Which of 11 crystals of space group Imm2 has a band gap of 0.87 eV, within 0.06 eV? This is found by calculations with PW91 in Quantum ESPRESSO, one candidate at a time. For the structures, an earlier relaxation with PBE was used.

Known values of mean atomic mass are given for all candidates in the following table.

```
candidate    mean atomic mass (u)
Y2Sc3Ga2N7                     39
Al4GaIn2Sb7                    90
Al2B3PN4                       17
ZrHfTaNb2N5                    71
Y2Sc3In2N7                     46
Sc3AlGaN5                      30
AlGa2SbAs2                     73
ZrHfNb2WN5                     71
WMoN2                          77
Al4GaIn2P7                     45
Al3As2P                        44
```

Among crystals of space group Imm2, a higher mean atomic mass has mostly been found together with a smaller band gap. The choice of candidates is guided by this.

The search begins with Y2Sc3Ga2N7. It gives 0.80 eV. This is too low. So a crystal with a lower mean atomic mass is taken next: Sc3AlGaN5, with 30 u. It gives 0.90 eV. With this crystal, the search is complete after two runs.